Which of 8 crystals that contain bromine has a minimum direct gap of 4.87 eV, within 0.10 eV? To answer this, the minimum direct gap of one candidate after another is calculated with rSCAN in Quantum ESPRESSO 7.5. The geometries of the crystals come from an earlier relaxation with r2SCAN.

The following table lists the candidates together with their known mean atomic mass.

```
candidate          mean atomic mass (u)
Cs3ZnBr5 (I4/mcm)                  96.0
CsAuBr3 (I4/mmm)                  113.9
RbCdBr3 (P6_3mc)                   87.5
Y2Br3N (Ibam)                      71.9
K3SiBr7 (P4/mbm)                   64.1
KBr (rock salt)                    59.5
NaBr (rock salt)                   51.4
AgBr (rock salt)                   93.9
```

The search is guided by a trend seen in earlier results for crystals that contain bromine, where a higher mean atomic mass mostly comes with a smaller minimum direct gap.

The first calculation, for Cs3ZnBr5, yields a minimum direct gap of 4.24 eV.

As the result falls short of the target, we turn to a crystal with a lower mean atomic mass, namely AgBr (93.9 u), which yields 3.02 eV.

The result for AgBr went in the opposite direction to what the rule of thumb suggests, so the mean atomic mass is not the whole story. We go on with the search. As the result falls short of the target, we turn to a crystal with a lower mean atomic mass, namely K3SiBr7 (64.1 u), which yields 2.17 eV.

The result for K3SiBr7 moved away from the target, contrary to the rule of thumb, so the mean atomic mass is evidently not all that counts. The search continues. To raise the value toward the target, we move to a lower mean atomic mass with NaBr, whose mean atomic mass is 51.4 u. Its result is 4.84 eV.

Its result matches the target of 4.87 eV within the tolerance, so the search stops after four runs with this crystal.